## Locating the pressure at which NiAuSe2 (Amm2) reaches the wanted lattice parameter b

Goal: find the pressure at which the lattice parameter b of NiAuSe2 (Amm2) reaches 3.6741 Å, within 0.0200 Å. We run PBEsol calculations in VASP. The setup allows runs at 0, 1.5, 3, 4.5 and 6 GPa and at no other settings.

First run at 0 GPa: 3.9074 Å. So far the value is too high, and pressure usually shortens the lattice parameters. This points to 1.5 GPa as the next setting. It gives 3.8313 Å. We fit a straight line to the last two runs, which hits the target near 4.6 GPa. The run at 4.5 GPa, closest to that, gives 3.6780 Å. This meets the target of 3.6741 Å, so no further runs are needed.

Here are the runs from this entry, in the order they ran.

```
pressure (GPa)   b (Å)
0               3.9074
1.5             3.8313
4.5             3.6780
```